Search over share of Si replaced by Ge for a target bulk modulus of Si (diamond)

Target: a bulk modulus of 97.2 GPa (within 1.0 GPa) for Si (diamond). The share of Si replaced by Ge is varied and each setting is calculated with Tersoff in LAMMPS. Calculations are available only at 0, 25, 50, 87.5 and 100 %.

Starting at 87.5 %, the run gives 78.3 GPa. The value is below the target. With one point the direction is unknown, so the next run is at 25 %, giving 91.9 GPa. By linear estimate from the last two runs, the target lies near 1 %. The run at 0 %, the closest setting available, gives 97.8 GPa. With this run the target of 97.2 GPa is reached within the tolerance, after three runs in all.

In the following table, the runs are listed in the order in which they were carried out.

```
share replaced (%)	bulk modulus (GPa)
87.5	78.3
25	91.9
0	97.8
```